Tuning the volume per atom of SiC (zinc blende) by changing the biaxial strain in the plane normal to [001]

In this example we wanted to know at which biaxial strain in the plane normal to [001] the volume per atom of SiC (zinc blende) reached 10.21 Å³, within 0.02 Å³. We answered this with LDA calculations in the unnamed plane-wave code. We could only run calculations at -3, -2.5, -2, -1.5, -1, -0.5, 0, +0.5, +1, +1.5, +2.5 and +3 %, so we limited the search to these settings.

We started at 0 % and got 10.14 Å³.

We were too low at this stage. Since stretching a crystal usually gives it more volume, we moved to +2.5 %, on the side that should correct this. That run gave 10.46 Å³.

From the last two points, a straight line gave about +0.55 % for the target. The nearest available setting was +0.5 %. It gave 10.21 Å³.

Since this was close enough to the target of 10.21 Å³, no further runs were needed.

For reference, every run from the steps above is collected here in the order it was carried out.

| strain (%) | volume per atom (Å³) |
|---|---|
| 0 | 10.14 |
| 2.5 | 10.46 |
| 0.5 | 10.21 |